The minimum direct gap of Si2N2O (Cmc2_1) as a function of pressure

The aim is to determine at which pressure the minimum direct gap of Si2N2O (Cmc2_1) reaches 5.09 eV, within 0.03 eV. This is addressed with calculations at the LDA level in Quantum ESPRESSO 7.5. Calculations are available only at 0, 1.5, 3 and 6 GPa.

The search begins at 0 GPa, where the result is 5.01 eV.

A value that is too low at the very edge of the range leaves only one direction open. Accordingly, 1.5 GPa is tried next, with a result of 5.11 eV. This is within the tolerance of the target, and the search ends here.